The task: among 8 crystals of space group R-3, find one with a minimum direct gap of 2.3 eV, within 0.1 eV. Each candidate takes an mBJ calculation in VASP, run one after another. The structures themselves were relaxed with PBEsol, not with the method used for the values. For guidance we use the mean atomic mass, which is known for all candidates:

| candidate | mean atomic mass (u) |
|---|---|
| ZnSnO3 | 46.42 |
| CaTiO3 | 27.19 |
| YCu3Te3 | 94.62 |
| Na2WSnO6 | 44.45 |
| Sc3InO6 | 34.57 |
| MgSiS3 | 29.71 |
| CaCdC2O6 | 27.25 |
| LiNbO3 | 29.57 |

Among crystals of space group R-3, a higher mean atomic mass mostly goes with a smaller minimum direct gap, according to earlier results. This helps us choose. The first candidate is YCu3Te3, with a minimum direct gap of 1.4 eV. This lies below the target. A crystal with a lower mean atomic mass comes next, namely Na2WSnO6 (44.45 u), and the result is 3.9 eV. Too high. We pick a crystal with a higher mean atomic mass, ZnSnO3 (46.42 u), and get 3.4 eV. The search ends here without a match. From the results so far and the search rule, the crystal we want should have a mean atomic mass between 46.42 u and 94.62 u, but none of the untried candidates falls in that range. The closest result was that of YCu3Te3, at 1.4 eV.